This search looks for the strain along [0001] under uniaxial stress that brings the mean nearest-neighbour distance of Ga3InN4 (P3m1) to 1.945 Å. A deviation of up to 0.001 Å is accepted. All runs use PBEsol in Quantum ESPRESSO. Only the settings -3, -2, -1 and 0 % were available for the runs.

The first run, at 0 %, gives 1.963 Å. The result so far is too high. It is known that stretching a crystal usually moves its atoms apart. The next run therefore uses -1 %. It gives 1.956 Å. A linear estimate from the last two points puts the target near -2.6 %. We run at -3 %, the closest setting available. The result is 1.945 Å. The tolerance is met, and the search stops after three runs.